The task is to pick out, from 9 crystals of three elements, a crystal whose transverse speed of sound is 1.4 km/s within 0.1 km/s. Candidates are run one after another with PBEsol in the unnamed code. The candidates and their mean nearest-neighbour distances, known from earlier runs:

| candidate | mean nearest-neighbour distance (Å) |
|---|---|
| ZrGeO4 (P2_1/c) | 1.900 |
| GaTlTe2 (I4/mcm) | 2.836 |
| TaMoSi (Fmmm) | 2.551 |
| VAlC2 (R-3m) | 2.073 |
| Al2CuRh (C2/m) | 2.558 |
| InCuTe2 (I-42d) | 2.618 |
| CaAu2Sn2 (C2/m) | 2.825 |
| AlFe6Ge2 (P-62m) | 2.429 |
| La3InN (Pm-3m) | 2.742 |

Within crystals of three elements, earlier results suggest that a larger mean nearest-neighbour distance mostly means a lower transverse speed of sound. Candidates picked with that in mind. First candidate: Al2CuRh, transverse speed of sound 3.0 km/s. Going to a larger mean nearest-neighbour distance because the value is too high: GaTlTe2, mean nearest-neighbour distance 2.836 Å, result 1.5 km/s. This crystal meets the target of 1.4 km/s. Search ended after two runs.